## The volume per atom of CaTiO3 (I4/mcm) as a function of biaxial strain in the (001) plane

Our task is to find the biaxial strain in the (001) plane that brings the volume per atom of CaTiO3 (I4/mcm) to 11.141 Å³, within 0.040 Å³. Each trial is a calculation with PET-OMat-S, run in UPET 0.3.1. Not every setting can be computed. The runs are limited to -4.5, -3, -1.5 and 0 %.

The search begins at -4.5 %, and this run gives 10.825 Å³.

Here the result is too low. Since stretching a crystal usually gives it more volume, we can tell where to look rather than guess. The next run uses -3 %, and it yields 11.040 Å³.

The change helped, yet the target is still ahead. The next run, at -1.5 %, yields 11.262 Å³.

The settings -3 % and -1.5 % are neighbours, and the target of 11.141 Å³ lies between their results. Neither result is within the tolerance, though. The closest is -3 %, with 11.040 Å³. A straight line between the two results reaches the target at about -2.3 %.